**Screening crystals of space group P4/mmm for a target mean nearest-neighbour distance**

The goal is a crystal with a mean nearest-neighbour distance of 2.9475 Å, within 0.0400 Å, from a pool of 16 crystals of space group P4/mmm. Calculations with PBEsol, run in VASP, check the candidates one by one.

The mean atomic masses of all candidates are known from the start:

```json
[
  {"candidate": "La2ScAlS6", "mean atomic mass (u)": 54},
  {"candidate": "Zr2CO", "mean atomic mass (u)": 53},
  {"candidate": "TiIn", "mean atomic mass (u)": 81},
  {"candidate": "LaAl2FeO6", "mean atomic mass (u)": 34},
  {"candidate": "IrWO6", "mean atomic mass (u)": 59},
  {"candidate": "CsRbIBr", "mean atomic mass (u)": 106},
  {"candidate": "Sc2ZnSi", "mean atomic mass (u)": 46},
  {"candidate": "NbCu2Ir", "mean atomic mass (u)": 103},
  {"candidate": "Mg2TiGeO6", "mean atomic mass (u)": 27},
  {"candidate": "CsCu4Se3", "mean atomic mass (u)": 78},
  {"candidate": "Sr2FeRuO6", "mean atomic mass (u)": 43},
  {"candidate": "Ba3Ti2TaO9", "mean atomic mass (u)": 56},
  {"candidate": "Sr2CoCuO6", "mean atomic mass (u)": 39},
  {"candidate": "SrSn2PbSe6", "mean atomic mass (u)": 101},
  {"candidate": "TiRuBi2O6", "mean atomic mass (u)": 66},
  {"candidate": "NbCu", "mean atomic mass (u)": 78}
]
```

Within crystals of space group P4/mmm, earlier results link a higher mean atomic mass to a larger mean nearest-neighbour distance in most cases. That link steers the choice.

For Sr2CoCuO6, the first candidate, the result is 2.0317 Å. Since the result is too low, the search turns to TiIn, whose mean atomic mass is higher at 81 u. Its result is 2.9610 Å. That is close enough to the target to end the search, after two runs, with this crystal.